**Adjusting biaxial strain in the (100) plane to reach a target volume per atom for Si3GeO8 (C2/m)**

This section determines the biaxial strain in the (100) plane for which the volume per atom of Si3GeO8 (C2/m) is 8.82 Å³ within 0.02 Å³. All runs use rigid-ion Morse in LAMMPS. Runs are available at -1, 0, +1 and +2 % and at no intermediate or further settings.

Starting at 0 %, the calculated value is 8.61 Å³. It is known that stretching a crystal usually gives it more volume. With the current value too low, this points to +1 % as the next setting. The run gave 8.71 Å³. The straight line through the two most recent results crosses the target at about +2.1 %. At +2 %, the nearest setting available, the result is 8.81 Å³. This meets the target within the tolerance. The search stops here, with three runs made in total.